# Finding the pressure that gives Al2O3 (R-3c) a chosen band gap

At what pressure does Al2O3 (R-3c) reach a band gap of 6.256 eV, to within 0.010 eV? Calculations with PBEsol in VASP answer this. Only the settings 0, 1.5, 3, 4.5 and 6 GPa are available for runs.

We start at 0 GPa, which gives 6.035 eV. The first setting tried sits at the edge of the range, and the result was too low. Only settings on one side are left to try. 1.5 GPa comes next and yields 6.108 eV. The linear estimate based on the last two results is about 4.5 GPa, so the next run is at 4.5 GPa, the nearest available setting. It gives 6.249 eV. That is within the tolerance, and the search is complete.